Exercise: adjusting the strain along [010] under uniaxial stress to set the minimum direct gap of YSc4InN6 (Cm)

The task is to find the strain along [010] under uniaxial stress at which YSc4InN6 (Cm) has a minimum direct gap of 0.915 eV, within 0.008 eV. The calculations are carried out with r2SCAN in VASP. Calculations are possible at -4.5, -3, -1.5 and 0 %, but not at any setting in between.

We start at 0 %, which gives 0.974 eV. At the extreme setting the value is too high. With no setting further out to try, the search has to continue on the opposite side, and -3 % is the next candidate. Its result is 0.893 eV. A straight line through the last two runs reaches the target at about -2.2 %. The nearest available setting is -1.5 %, which gives 0.933 eV. Between -3 % and -1.5 % the result passes through 0.915 eV, but neither setting gives a value within the tolerance. The nearer one is -1.5 %, with 0.933 eV. On a straight line between the two results, the target would sit at approximately -2.2 %.